The task is to find the biaxial strain in the (0001) plane at which GaBP2 (P3m1) has a Poisson's ratio of 0.2251. A deviation of 0.0040 is allowed. Each run is a calculation with PBEsol, done in Quantum ESPRESSO 7.5. The allowed settings are -2, -1, 0, +1 and +2 %. We cannot run a calculation at any other setting.

The first setting is +2 %. The value there is 0.1901. Since the first run sits at the end of the range and gives a value that is too low, only one direction is open. We try 0 %. This gives 0.2068. Draw a straight line through the last two results. It meets the target near -2.2 %. We run at -2 %, the closest setting. The result is 0.2352. A linear estimate from the last two runs gives about -1.3 %. The nearest available setting is -1 %. There we get 0.2154. The answer is that no available setting works. The target 0.2251 lies between the results of the neighbours -2 % and -1 %, and both are outside the tolerance. The closest is -1 %, giving 0.2154. A straight line through the two results reaches the target near -1.5 %.